## Selecting from crystals that contain magnesium by elastic constant C44

I wanted to find which of 12 crystals that contain magnesium has an elastic constant C44 of 40 GPa, within 2 GPa, calculating the elastic constant C44 for one candidate at a time with SevenNet-l3i5 in SevenNet 0.13.0.

I start from the formation energy of the candidates, which earlier calculations have already determined. The values are listed below.

| candidate | formation energy (eV/atom) |
|---|---|
| Sr3MgNb2O9 (P-3m1) | -2.862 |
| Mg2ZnHgO4 (P4mm) | -1.601 |
| MgCd2SeS2 (P3m1) | -0.866 |
| Mg4AsI5 (P-62m) | -0.921 |
| MgSc2O4 (R3m) | -3.203 |
| MgCu2SiO4 (P-3m1) | -1.388 |
| Mg2HgTe2Se (P3m1) | -0.728 |
| Mg2ZrHfO6 (P4/mmm) | -2.516 |
| MgAg (CsCl type) | -0.238 |
| Ba2MgTeO6 (Fm-3m) | -2.272 |
| Mg2ZnCdO4 (P4/mmm) | -1.820 |
| Mg3Te2Se (P6_3mc) | -0.988 |

For crystals that contain magnesium, earlier results show that a higher formation energy mostly goes with a lower elastic constant C44, and I choose the next candidate on that basis.

Starting candidate: Sr3MgNb2O9, result 58 GPa. To bring the value down, I picked Mg2ZrHfO6, with a higher formation energy (-2.516 eV/atom), and got 40 GPa. This is the crystal the search was meant to find, and no further candidates need checking.